To find the biaxial strain in the (001) plane at which AlGa4As5 (I-4) has a volume per atom of 23.68 Å³ (within 0.02 Å³), I did a series of MACE-MPA-0 runs with MACE. Bear in mind that the only settings available for runs are 0, +0.5, +1 and +1.5 %.

To begin with I did a run at 0 % and got 23.58 Å³.
Because stretching a crystal usually gives it more volume, a value that is too low tells you which side of the range to search. I therefore went to +1 % and got 23.79 Å³.
Fitting a straight line to the last two runs points to about +0.48 %. The run at +0.5 %, as close to that as the settings allow, gave 23.68 Å³.
That falls within the tolerance, so no further runs were needed.